Which of 14 crystals that contain selenium had a band gap of 1.75 eV, within 0.20 eV? To find out, we calculated the band gap of one candidate at a time, using MVS in VASP. Before these calculations, the crystal structures had been relaxed with r2SCAN. For every candidate, the mean atomic mass was known in advance. It is given in the table below.

| candidate | mean atomic mass (u) |
|---|---|
| Cd3Se2S (P3m1) | 87.87 |
| MgCd3Se4 (P-43m) | 84.68 |
| Pt2TeSe (P4/mmm) | 149.18 |
| MgCdSe2 (I-42d) | 73.66 |
| Hg4Te2SeS (P3m1) | 146.07 |
| CdSe (zinc blende) | 95.69 |
| Mg2SeS (P-4m2) | 39.91 |
| Mg2SeS (R-3m) | 39.91 |
| Mg2SeS (P3m1) | 39.91 |
| Cu2HgSnSe4 (I-42m) | 95.28 |
| Zn3Se2S (P3m1) | 64.36 |
| Sr2TeSe (R-3m) | 95.45 |
| Mg3CdSe4 (P-43m) | 62.65 |
| Mg2SeS (I-42d) | 39.91 |

We used a trend seen in earlier results for crystals that contain selenium: those with a higher mean atomic mass mostly had a smaller band gap. This guided which candidate we picked.

Our first calculation was for MgCd3Se4, which gave 2.36 eV.

We were above the target. Following the rule of thumb, we tried CdSe, whose mean atomic mass of 95.69 u is higher. The result was 1.88 eV.

Since this matched the target of 1.75 eV closely enough, we had found the crystal we wanted.